At which strain along [001] under uniaxial stress would the basal-plane product of resistivity and mean free path of RuO2 (rutile) come to 14.31 ×10⁻¹⁶ Ω m², within 0.04 ×10⁻¹⁶ Ω m²? This was determined by r2SCAN calculations in the unnamed code. The workflow allowed runs at -1, -0.5, 0, +0.5 and +1 % and at no other settings.

A first calculation was made at 0 %. The result was 13.91 ×10⁻¹⁶ Ω m². Being too low, the first result alone did not indicate which way to move. A second run at −1 % gave 13.24 ×10⁻¹⁶ Ω m². Following a straight line through the last two points, the target was expected at about +0.60 %. The next run, at +0.5 %, gave 14.23 ×10⁻¹⁶ Ω m². The change was in the right direction but too small. A run further on, at +1 %, gave 14.32 ×10⁻¹⁶ Ω m². This was within the tolerance of the target, and the search ended after four runs. Between the runs made, the value of exactly 14.31 ×10⁻¹⁶ Ω m² corresponded to about +0.944 %.